**Screening crystals of space group Pmc2_1 by electronic permittivity**

The question here is which of 16 crystals of space group Pmc2_1 has an electronic permittivity of 3.204, within 0.200. We calculate the electronic permittivity one candidate at a time, with PBEsol in the unnamed plane-wave code. Earlier calculations give the band gap of all candidates, collected in the following table.

```
candidate    band gap (eV)
Ba2Cl3F               4.92
AlCdNO                0.78
Cs2Sn2Br5Cl           2.30
GaAlN2                2.96
ZnBeS2                3.12
ZnAlNO                1.92
AlBN2                 3.94
CaAlNO                1.85
GaAlP2                1.32
ScBN2                 1.24
MgZnO2                2.03
HfTiO4                2.78
WSnO5                 1.33
CaF2                  6.32
CdPbTe2               0.63
MgCdTe2               1.48
```

For crystals of space group Pmc2_1, earlier calculations suggest that as band gap rises, electronic permittivity tends to fall. The choice of the next candidate follows this trend.

The first candidate is Cs2Sn2Br5Cl, and its electronic permittivity comes out at 4.196.

That is too high, so we move to a crystal with a larger band gap: GaAlN2, at 2.96 eV. It gives 5.163.

The rule of thumb did not hold for GaAlN2, whose result moved away from the target. So band gap alone does not decide it. We need to come down, so we try AlBN2, whose band gap of 3.94 eV is larger. The calculation gives 4.843.

Too high, so we pick a candidate with a larger band gap. Ba2Cl3F has 4.92 eV and gives 3.265.

The result lies within the tolerance, which makes this crystal the answer.